## Tuning the volume per atom of NiPt2Ru (P4/mmm) by strain along [110] under uniaxial stress

Runs with SCAN in VASP 6.6.1 are used to find the strain along [110] under uniaxial stress at which NiPt2Ru (P4/mmm) reaches a volume per atom of 13.081 Å³. A deviation of up to 0.010 Å³ is accepted. Runs are possible only at -3.6, -2.4, -1.2 and 0 %.

At 0 %, the first run yields 13.312 Å³.

So far the result is too high. Since stretching a crystal usually gives it more volume, the next run uses -2.4 %. The result is 13.156 Å³.

By a linear estimate, the target lies at about -3.6 %. The next run is at -3.6 %, the nearest available setting. It yields 13.075 Å³.

This is close enough to the target of 13.081 Å³. The search is complete.

The runs appear below in the order in which they were carried out.

| strain (%) | volume per atom (Å³) |
|---|---|
| 0 | 13.312 |
| -2.4 | 13.156 |
| -3.6 | 13.075 |